The aim is to find the pressure at which the volume per atom of TiCoSb (half-Heusler) reaches 15.320 Å³, within 0.030 Å³. Calculations with LDA in ABINIT are used. The available settings are limited to 0, 2, 4 and 8 GPa.

A first run at 0 GPa gives 15.985 Å³.
As the value is too high and pressure lowers the volume per atom, the next run uses 4 GPa. The result is 15.627 Å³.
Fitting a straight line to the last two runs puts the target near 7.4 GPa. At 8 GPa, the nearest available setting, the result is 15.309 Å³.
This is within tolerance of the target, 15.320 Å³, and the search ends after three runs.